## Finding the strain along [010] under uniaxial stress that gives Li2HgGeO4 (C222_1) the wanted minimum direct gap

This part looks for the strain along [010] under uniaxial stress that gives Li2HgGeO4 (C222_1) a minimum direct gap of 1.48 eV, within 0.01 eV. All runs use PBEsol in VASP 6.6.1. We can only run the calculation at -1.5, 0, +1.5 and +3 %.

At -1.5 %, the first run gives 1.58 eV. A first run at the outermost setting gave a value that was too high. The only way to go from there is toward the other end, so we tried 0 % next and got 1.54 eV.

The last step went the right way but not far enough, so we go further, to +1.5 %. That gives 1.51 eV. A linear estimate based on the last two runs gives about +3.0 %. The closest available choice is +3 %, which yields 1.48 eV. With that, the result is within the tolerance and the search is done.